The lattice parameter a of crystals of the CsCl type: picking a crystal that meets a target

Here is a search problem. Which of these 8 crystals of the CsCl type has a lattice parameter a of 2.87 Å to within 0.02 Å? We answer it with VASP 6.6.1 at the PW91 level, one candidate after another. We already know the mean atomic mass of every candidate, as listed below.

| candidate | mean atomic mass (u) |
|---|---|
| TiPt | 121 |
| CoRh | 81 |
| HfPt | 187 |
| CeMg | 82 |
| FeRu | 78 |
| GaCo | 64 |
| ZrPt | 143 |
| AlFe | 41 |

Among crystals of the CsCl type, a higher mean atomic mass has mostly gone with a larger lattice parameter a in earlier results, which tells us where to look. As a first try we take TiPt. The calculated lattice parameter a is 3.18 Å. Since the result exceeds the target, the next candidate has a lower mean atomic mass. This is CoRh (81 u), which gives 2.97 Å. The last two results define a straight line that meets the target at a mean atomic mass of around 62 u. The nearest remaining crystal is GaCo (64 u), which gives 2.88 Å. That matches the target of 2.87 Å, so the search ends with this crystal.